# Search for a target bulk modulus among crystals that contain phosphorus

Aim: find which of 13 crystals that contain phosphorus reaches a bulk modulus of 136 GPa, give or take 4 GPa. Method PBEsol, program ABINIT, one crystal at a time.

From earlier calculations I already have the volume per atom of each candidate:

```
candidate   structure  volume per atom (Å³)
Al2Ga3InP6      P-4m2                 21.10
AlB3P4          P-43m                 13.68
GaBP2             R3m                 15.68
BP           wurtzite                 11.58
InP          wurtzite                 25.39
GaB3P4          P-43m                 13.56
Al6SbP5          P3m1                 21.73
K2AuP            Cmcm                 27.21
GaBP2            P3m1                 15.57
AlGa2SbP2       I-4m2                 22.79
KSnP           P6_3mc                 28.89
Al2GaSbP2          Cm                 22.88
Al3As2P          P3m1                 22.01
```

My choice follows earlier results for crystals that contain phosphorus, in which a larger volume per atom mostly came with a lower bulk modulus.

1. For BP, the first candidate, the bulk modulus is 170 GPa.
2. Above target, so I go to GaBP2 (P3m1), with a larger volume per atom of 15.57 Å³, and get 111 GPa.
3. Drawing a straight line through the last two points, I expect the target near a volume per atom of 13.88 Å³. I take AlB3P4 (13.68 Å³) and get 136 GPa.

This is the crystal sought. Search finished after three runs.